### Matching a wanted minimum optical phonon frequency within a set of crystals of space group C2

The target is a minimum optical phonon frequency of 34 cm⁻¹, within 1 cm⁻¹, and the candidates are 10 crystals of space group C2. Calculations with PBEsol in CP2K are run for one of them at a time.

The mean atomic mass is already known for each candidate, as listed below.

```json
[
  {"candidate": "ZrHfSe2S2", "mean atomic mass (u)": 82.0},
  {"candidate": "ZnAu2SiSe2S2", "mean atomic mass (u)": 88.7},
  {"candidate": "HfSnSe2S2", "mean atomic mass (u)": 86.5},
  {"candidate": "Li2ZnSiSe2S2", "mean atomic mass (u)": 41.2},
  {"candidate": "V2Si3Ge", "mean atomic mass (u)": 43.1},
  {"candidate": "AlGaCu2Te2Se2", "mean atomic mass (u)": 79.6},
  {"candidate": "SiGeSe2S2", "mean atomic mass (u)": 53.8},
  {"candidate": "ZnCu2SiSe2S2", "mean atomic mass (u)": 55.3},
  {"candidate": "ZnAg2SiSe2S2", "mean atomic mass (u)": 66.4},
  {"candidate": "HfTiSe2S2", "mean atomic mass (u)": 74.7}
]
```

Among crystals of space group C2, a higher mean atomic mass has mostly gone with a lower minimum optical phonon frequency in earlier results. We use this to decide which candidate to try. The search begins with SiGeSe2S2, whose minimum optical phonon frequency turns out to be 55 cm⁻¹. We are above the target, so we move to a higher mean atomic mass and take ZnAg2SiSe2S2 (66.4 u). The result is 47 cm⁻¹. A straight line through the last two results puts the target at a mean atomic mass of about 86.9 u. Of the remaining candidates, HfSnSe2S2 comes nearest (86.5 u), and it gives 34 cm⁻¹. The search is complete after three runs, since this crystal meets the requirement.